Among 13 crystals of space group R3m that contain phosphorus, which one comes to a Young's modulus of 110 GPa, within 3 GPa? To find out, PET-MAD-S 1.6 calculations are run in UPET, one crystal at a time.

For each candidate, the formation energy is already available from earlier work. The table lists them.

\begin{tabular}{lr}
\hline
candidate & formation energy (eV/atom) \\
\hline
Al2PN & -0.8123 \\
In4Au3P7 & -0.0464 \\
Al5In2As5P2 & -0.5453 \\
GaIn4As3P2 & -0.3800 \\
AlIn4Sb2P3 & -0.2715 \\
ZnGeAsP & -0.2318 \\
In4P3N & -0.1856 \\
Al4P3N & -0.6985 \\
Al7As6P & -0.6294 \\
Al3In4P7 & -0.5008 \\
Hg2PBr & -0.1808 \\
Al5As2P3 & -0.6819 \\
TlSiP & 0.1482 \\
\hline
\end{tabular}

Among crystals of space group R3m that contain phosphorus, a higher formation energy has mostly gone with a lower Young's modulus in earlier results. The search uses this to pick candidates.

We start with Al4P3N. Its Young's modulus comes out as 131 GPa. Above the target. Next is Al5In2As5P2, with a formation energy of -0.5453 eV/atom, which is higher. The calculation gives 93 GPa. A straight line through the last two results puts the target at a formation energy of about -0.6138 eV/atom. Of the crystals left, Al7As6P comes nearest, at -0.6294 eV/atom, and gives 102 GPa. Through the last two results a straight line suggests a formation energy near -0.7042 eV/atom. Al5As2P3, at -0.6819 eV/atom, is the nearest of the remaining candidates and gives 111 GPa. So this crystal meets the target 110 GPa, and no further candidates need to be checked.